# Finding the pressure that gives CdTe (wurtzite) the wanted mean nearest-neighbour distance

At which pressure does the mean nearest-neighbour distance of CdTe (wurtzite) come to 2.784 Å, within 0.002 Å? Calculations with PBEsol in Quantum ESPRESSO 7.5 answer this. Runs can only be set up at the following settings: 0, 0.5, 1, 1.5 and 2 GPa.

Starting at 0 GPa, the result is 2.815 Å. So far the result is too high, and it is known that pressure usually brings the atoms closer together. The search therefore continues with 0.5 GPa and obtains 2.804 Å. The last two runs, joined by a straight line, point to about 1.41 GPa. At 1.5 GPa, the nearest setting available, the result is 2.784 Å. Since this is within the tolerance, no further runs are needed. In total the search took three runs.

In the table that follows, the runs described above are given in the same order as they were run.

```
pressure (GPa)  mean nearest-neighbour distance (Å)
0                                             2.815
0.5                                           2.804
1.5                                           2.784
```